This section follows a search through 10 point defects in crystals that contain carbon for a change in volume per atom of 2.523 %, with a tolerance of 0.200 %, where each candidate was calculated in turn with PET-OMat-S in UPET 0.3.1.

Earlier calculations give the distance to the site's neighbours of every candidate, and these values are collected in the following table.

```
candidate  crystal structure                      defect  mean distance to neighbours (Å)
Si3C                   P-4m2   P-doped, cell of 32 atoms                             1.96
TiMo2SiC4               P3m1                    8.33% Ta                             2.08
Si4GeC3                P-43m                     12.5% P                             2.01
Si5GeSnC5               P3m1  In-doped, cell of 36 atoms                             2.24
VSiC2                    R3m  In-doped, cell of 28 atoms                             2.22
Nb4Al2CN               P-3m1                      25% Sb                             2.85
AlAuC2N4                C2/m                     16.7% B                             1.34
Hf3W3C5                   Cm                    16.7% Ta                             2.22
GeSn6C5                 P3m1   P-doped, cell of 36 atoms                             1.78
MgCdC2O6                 R-3   B-doped, cell of 40 atoms                             1.38
```

Earlier results for point defects in crystals that contain carbon show that those with a larger distance to the site's neighbours mostly have a larger change in volume per atom, and this guided the choice of candidates.

1. Starting with Nb4Al2CN with 25% Sb, the calculation yields 10.991 %.
2. The value is too high, which points to a crystal with a smaller distance to the site's neighbours, and P-doped GeSn6C5, whose distance to the site's neighbours is 1.78 Å, yields -1.761 %.
3. A straight line through the last two results puts the target at a distance to the site's neighbours of about 2.14 Å. Of the candidates left, TiMo2SiC4 with 8.33% Ta comes nearest, at 2.08 Å, and it gives 0.533 %.
4. From a straight line through the last two results, the target should lie at a distance to the site's neighbours of about 2.34 Å. Among the remaining crystals, In-doped Si5GeSnC5, at 2.24 Å, is closest and gives 2.938 %.
5. To bring the value down, the search moves to a smaller distance to the site's neighbours and takes In-doped VSiC2 (2.22 Å), which gives 2.519 %.

This is the crystal that was sought, and the search ends here.